# Which pressure gives SiSn (P6_3mc) the wanted lattice parameter a

The goal is the pressure that brings the lattice parameter a of SiSn (P6_3mc) to 4.15 Å, with a tolerance of 0.01 Å. The runs use GFN1-xTB in tblite 0.8.0. The search is limited to the settings 0, 2, 4, 6 and 8 GPa.

The search begins at 4 GPa, with a result of 4.18 Å.

The current result is too high, and pressure usually shortens the lattice parameters. The next run therefore uses 6 GPa and yields 4.15 Å.

This lies within the tolerance of the target, so the search ends here.